Determination of the biaxial strain in the (001) plane required for a target mean nearest-neighbour distance in ZrSi4GeN8 (I-4)

For ZrSi4GeN8 (I-4), the biaxial strain in the (001) plane required to bring the mean nearest-neighbour distance to 1.766 Å, within 0.001 Å, was established by a series of r2SCAN calculations with VASP. The available settings are restricted to -1.6, -0.8, 0, +0.8 and +1.6 %.

A first run at 0 % gave 1.764 Å. The value obtained so far was too low. Since stretching a crystal usually moves its atoms apart, the search moved to +0.8 %, which gave 1.766 Å. This is within the tolerance, and the search was therefore ended.